We want to find the shear strain between [100] and [010] at which K2NbSbO6 (Amm2) has a mean nearest-neighbour distance of 2.1148 Å, to within 0.0007 Å. The calculations are done with r2SCAN in VASP. Each run must use one of the settings 0, +1.5, +3 and +4.5 %. Other settings are not available.

At 0 %, the first calculation gives 2.1191 Å.
Because the opening run was made at an extreme setting and already gave a value that is too high, the search can only move in one direction. We continue with +1.5 %, which yields 2.1147 Å.
With this, the target of 2.1148 Å is met within the tolerance, and the search stops.